We looked for a crystal among 8 crystals of space group Amm2 whose mean nearest-neighbour distance is 2.159 Å, within 0.030 Å, calculating one candidate at a time using PBE in VASP. The mean atomic mass of every candidate is already known and is listed below.

| candidate | mean atomic mass (u) |
|---|---|
| Na6SbPTe8 | 81.97 |
| Y4Mg2Ni2CuAg | 69.30 |
| Mg2ZnCdO4 | 36.30 |
| Ba2LaNbO6 | 60.25 |
| W2Si3Ge | 87.43 |
| Cs2AgAuI3Cl3 | 105.77 |
| La2IrSn4 | 134.98 |
| NbPb2SbO6 | 72.51 |

Earlier data on crystals of space group Amm2 point the way here. Those with a higher mean atomic mass mostly show a larger mean nearest-neighbour distance. The first candidate is W2Si3Ge, whose mean nearest-neighbour distance comes out at 2.627 Å. Above the target, so the search turns to a lower mean atomic mass. For Ba2LaNbO6, with a mean atomic mass of 60.25 u, the result is 2.159 Å. That settles it. This crystal is the one looked for, after two runs in total.